Search among crystals that contain calcium for a target density of states near the Fermi level

Which of 13 crystals that contain calcium reaches a density of states near the Fermi level of 0.536 states/eV per atom? A deviation of up to 0.010 states/eV per atom is accepted. The candidates are calculated one after the other, using revPBE in SIESTA. Known mean atomic masses of the candidates:

```
candidate,structure,mean atomic mass (u)
BaCaNb2O6,Amm2,45.9
Sr3Ca,Cu3Au type,75.7
CaPb3,Cu3Au type,165.4
Ca2NbRuO6,I4/m,37.0
Ba2CaOsO6,Fm-3m,60.1
CaGa2,P6/mmm,59.8
Ca2CdGe,Fmmm,66.3
CaHg,CsCl type,120.3
CaSi2,R-3m,32.1
Ca2N,R-3m,31.4
CaLa2CrO6,R-3,46.6
SrCaRu2O6,Imm2,42.6
CaLu2CrO6,R-3,53.8
```

Earlier results cover crystals that contain calcium. Within this group, the density of states near the Fermi level is mostly higher when the mean atomic mass is higher. This trend guides the next choice. The first calculation is for Ca2N. The result is 0.284 states/eV per atom. The value lies below the target. So the next candidate should have a higher mean atomic mass. Sr3Ca is chosen, at 75.7 u. Its result is 1.095 states/eV per atom. A linear estimate from the last two results gives a mean atomic mass of about 45.2 u. The closest remaining candidate is BaCaNb2O6, with 45.9 u. Its result is 0.271 states/eV per atom. A straight line through the last two results puts the target at a mean atomic mass of about 55.5 u. Among those left, CaLu2CrO6 comes nearest, at 53.8 u. It gives 0.539 states/eV per atom. The condition is fulfilled by this crystal. No further candidates are examined.